## The strain along [001] under uniaxial stress needed for a set band gap of Mg3ZnO4 (P4/mmm)

Goal: the strain along [001] under uniaxial stress at which Mg3ZnO4 (P4/mmm) has a band gap of 4.472 eV, within 0.020 eV. Calculations with HSE06@PBE in GPAW. The input structures are PBE relaxed structures. The settings are limited to -3.6, -2.4, -1.2 and 0 %.

The first setting, 0 %, gives 4.330 eV.

Value too low at the extreme setting of the first run. That leaves settings on one side only. Next: −1.2 %, giving 4.422 eV.

A straight line through the last two results points to about −1.9 %. −2.4 % is the nearest setting and gives 4.515 eV.

The search ends with no setting in tolerance. The results for the neighbouring settings −2.4 % and −1.2 % bracket the target of 4.472 eV. −2.4 % comes closest, at 4.515 eV. Interpolating linearly between them gives about −1.8 %.